The question for AlInSbP (R3m) is which biaxial strain in the (0001) plane puts its mean nearest-neighbour distance at 2.6093 Å, allowing 0.0020 Å either way. We find out with PBE calculations in GPAW 26.7.0. Only the settings 0, +1.5, +3 and +4.5 % were available for the calculations.

Starting with 0 %, we get 2.5816 Å. The value so far is too low. Since stretching a crystal usually moves its atoms apart, the next setting should lie on the side that corrects this, so we try +3 %, which gives 2.6105 Å. That is close enough to the target of 2.6093 Å, and the search stops after two runs.